A target lattice parameter a of 4.94 Å, with a tolerance of 0.10 Å, is set for SiGe (zinc blende). The required share of Ge replaced by C is located by calculations with rSCAN in GPAW 26.7.0. The available settings are limited to 0, 25, 75 and 100 %.

The first run, at 75 %, gives 4.66 Å. This is too low, and one run does not show which way to go, so a second run is made at 0 %. It gives 5.55 Å. The target is enclosed by the runs at 0 % and 75 %, so 25 % is calculated next and gives 5.25 Å. Between the adjacent settings 25 % and 75 % the result passes 4.94 Å, but neither run is within the tolerance. The search therefore ends with no setting found. 4.66 Å, for 75 %, is the closest value, and a straight line between the two results reaches 4.94 Å at about 51 %.